The aim here is a transverse strain of 0.20 % for Sb2TeSe2 (R-3m), accurate to 0.04 %, and the setting to vary is the strain along [0001] under uniaxial stress. All runs use r2SCAN+D3(BJ) in the unnamed code. The calculations are limited to a fixed set of settings, namely -2, -1, +1 and +2 %, and no values in between are available.

A first run at -2 % yields 0.41 %.

The value so far is too high. Since a crystal that is stretched in one direction usually shrinks across it, the next setting should lie on the side this indicates, and so we take -1 %, which gives 0.20 %.

The result is close enough to the target of 0.20 %, and no further runs are needed.